## Search among crystals that contain tellurium for a specified maximum zone-centre phonon frequency without LO shift

Which of 15 crystals that contain tellurium has a maximum zone-centre phonon frequency without LO shift of 256 cm⁻¹, to within 9 cm⁻¹? Candidates are calculated one after another with PET-OMat-S+D3(BJ) in UPET 0.3.1.

For each candidate, the volume per atom is available from earlier work and appears in the table below.

```
candidate    structure  volume per atom (Å³)
ScSb3Te4Se2        R3m                  29.2
In4Bi2Te8Se         Cm                  30.7
Mo3TeSeS4           Cm                  19.0
Hg6TeS5           P31m                  27.4
HgZnTe2           P3m1                  31.6
Zn4Te3S             Cm                  25.9
In8Te4Se3S        P3m1                  31.8
BiSbTe3           P2/m                  33.0
AlGa2InTe4        P3m1                  31.2
Mg4Te3S             Cm                  29.9
In8Te2Se3S3         Cm                  29.8
Bi3Te2Se         P-3m1                  32.2
SbAsTe2S           R3m                  26.7
Ga8Te2Se3S3       P3m1                  24.6
Mg6Te2Se3S        P3m1                  27.4
```

For crystals that contain tellurium, previous results show a tendency for the maximum zone-centre phonon frequency without LO shift to be lower where the volume per atom is larger. This is used to guide the search.

The initial calculation, for Ga8Te2Se3S3, returns 311 cm⁻¹. That is too high, so the next candidate has a larger volume per atom: SbAsTe2S, at 26.7 Å³. It gives 207 cm⁻¹. A linear estimate from the two most recent results places the target near a volume per atom of 25.7 Å³. The closest remaining candidate is Zn4Te3S (25.9 Å³), which yields 272 cm⁻¹. The search ends here without a match. Judging by the results obtained so far and by the rule that guided the search, the crystal sought should have a volume per atom between 25.9 Å³ and 26.7 Å³, yet none of the candidates not yet computed falls within that interval. The closest value found was that of Zn4Te3S, at 272 cm⁻¹.